This section determines the biaxial strain in the (0001) plane required for PtRu4 (P-3m1) to reach a density of 14.657 g/cm³ within 0.030 g/cm³. All runs were performed in UPET at the PET-OMat-S level. Only the settings -3, -2, -1 and 0 % can be used for the runs.

The search was started at 0 %, where a value of 14.065 g/cm³ was obtained.
Because stretching a crystal usually lowers its density, a result that is too low indicates on which side the next setting lies. -1 % was therefore run, giving 14.261 g/cm³.
Joining the last two results by a straight line puts the target at roughly -3.0 %. At -3 %, the nearest available setting, the result was 14.664 g/cm³.
At -3 %, the result of 14.664 g/cm³ satisfies the target of 14.657 g/cm³. In total, three runs were needed.